**YScAlN3 (P3m1): adjusting strain along [1-100] under uniaxial stress to reach a set uniaxial stress**

To find the strain along [1-100] under uniaxial stress at which the uniaxial stress of YScAlN3 (P3m1) comes to -3.4 GPa within 0.7 GPa, we ran LDA calculations in Quantum ESPRESSO. Only the settings -2.4, -1.2, +1.2 and +2.4 % were available for the runs.

A first run was made at +1.2 % and gave 3.4 GPa. Because more stretching needs more tensile stress and the last result was too high, the next setting followed directly: -1.2 %. Its run gave -3.9 GPa. It lay within the tolerance, and the search stopped there. An interpolation between the runs gave about -1.04 % as the setting for exactly -3.4 GPa.